Among 9 crystals of space group Cm that contain arsenic, I looked for a minimum direct gap of 0.465 eV to within 0.060 eV, calculating one candidate at a time with LAK in VASP. Before these calculations, I had relaxed the crystal structures with r2SCAN. Here is the mean atomic mass of each candidate, known in advance:

```
candidate,mean atomic mass (u)
In5SbAs3P,95.2
Al5SbAs3P,51.2
Al3SbAs2,58.8
Al2AsP,40.0
AlGaIn2Sb2As2,90.0
Sc4AsN3,37.1
Al2InBAs4,59.9
AlGaSbAs,73.3
Ga5SbAs3P,72.6
```

For crystals of space group Cm that contain arsenic, earlier results show a clear tendency: a higher mean atomic mass mostly comes with a smaller minimum direct gap. I let this guide the choice.

I began with Al5SbAs3P and got 1.712 eV. That is too high, so next comes a crystal with a higher mean atomic mass: In5SbAs3P, with 95.2 u. It gives 0.429 eV. That value is what I was looking for, so the search ends with this crystal.